# Search among crystals of space group P4/nmm for a target density of states near the Fermi level

The aim is to find, among 10 crystals of space group P4/nmm, one with a density of states near the Fermi level of 0.17 states/eV per atom, within 0.02 states/eV per atom. Candidates are calculated one by one with WC in SIESTA. The structures used here come from an earlier relaxation with PBE. Each candidate's mean atomic mass is available in advance, as listed here.

| candidate | mean atomic mass (u) |
|---|---|
| CrSbN | 62.6 |
| NbCrN | 53.0 |
| SrPd2As2 | 90.1 |
| NiPdGe | 79.2 |
| BeInP | 51.6 |
| LaNi2As2 | 81.2 |
| LaCuPO | 62.4 |
| MnGeSn | 82.1 |
| LaFePO | 60.4 |
| BeCuP | 34.5 |

Among crystals of space group P4/nmm, a higher mean atomic mass mostly goes with a higher density of states near the Fermi level, according to earlier results. The search uses this.

Starting with BeInP gives a density of states near the Fermi level of 0.21 states/eV per atom. The result exceeds the target. Next is a crystal with a lower mean atomic mass, BeCuP (34.5 u), which gives 0.16 states/eV per atom. The target value 0.17 states/eV per atom is met by this crystal, and the search stops.